At what biaxial strain in the (0001) plane does the band gap of ZnS (wurtzite) reach 3.42 eV, within 0.01 eV? We answer this with HSE06 calculations in VASP. The geometries used here come from an earlier relaxation with PBEsol. The settings open to us are limited to 0, +1, +2 and +3 %.

We started at +1 %, which gives 3.53 eV. That is too high, and one run does not show which way to go, so we tried +2 % next, which gives 3.42 eV. This is close enough to 3.42 eV, and the search ends after two runs.